Exercise: at which biaxial strain in the (001) plane does the strain normal to the plane of HfTiBr5Cl3 (P1) reach 2.7 %, within 0.2 %? Calculations with PBE+D3(BJ) in VASP answer this. The available settings are limited to -3, -1.5, +1.5 and +3 %.

The first run, at +3 %, gives -2.0 %. The value is too low. We know that a crystal that is stretched in a plane usually gets thinner across it, so +1.5 % is the setting to try, and it yields -1.1 %. Not far enough yet. The next run, further along at -3 %, gives 2.6 %. This lies within the tolerance, so the search ends after three runs.